### Search over the biaxial strain in the (110) plane for a target density of TiAlIrRu (P4mm)

For TiAlIrRu (P4mm), the biaxial strain in the (110) plane giving a density of 10.76 g/cm³ (within 0.02 g/cm³) is determined by a series of PBEsol runs in VASP. No settings other than 0, +1.2, +2.4 and +3.6 % were considered in the runs.

A first run at +1.2 % gives 10.91 g/cm³.

It is known that stretching a crystal usually lowers its density. As the current value is too high, +2.4 % is run next and gives 10.75 g/cm³.

This is within the tolerance, and the search is ended.

An interpolation between the runs gives about +2.33 % as the setting for exactly 10.76 g/cm³.